Among 10 crystals that contain titanium, which one has a density of states near the Fermi level of 0.46 states/eV per atom, to within 0.02 states/eV per atom? Each candidate is calculated in turn with PBEsol, using VASP. Earlier calculations have already provided the mean nearest-neighbour distance for all the candidates, which are listed here.

```
candidate,structure,mean nearest-neighbour distance (Å)
Ti2CN,Pnnm,2.1141
Ti4WC2N3,R3m,2.1166
TiTaW2,Cmm2,2.7174
Zr2TiN3,Immm,2.1978
TiMo3,Pm-3n,2.5679
TiAl3,Pmm2,2.7752
TiSiN2,P4/nmm,1.8888
TiNb2CN2,P-3m1,2.1539
TiAl3Ni3W,R3m,2.4685
Ti3Al3C4,P3m1,2.0528
```

Among crystals that contain titanium, a larger mean nearest-neighbour distance has mostly gone with a higher density of states near the Fermi level in earlier results. This helps us decide which candidate to try. The first candidate is Zr2TiN3, whose density of states near the Fermi level comes out at 0.39 states/eV per atom. The value lies below the target, and the next choice is therefore TiMo3, with a larger mean nearest-neighbour distance of 2.5679 Å. Its result is 0.92 states/eV per atom. This is too high, so the next candidate should have a smaller mean nearest-neighbour distance: TiAl3Ni3W, with 2.4685 Å. It gives 0.47 states/eV per atom. This crystal meets the requirement, so no further candidates need to be checked.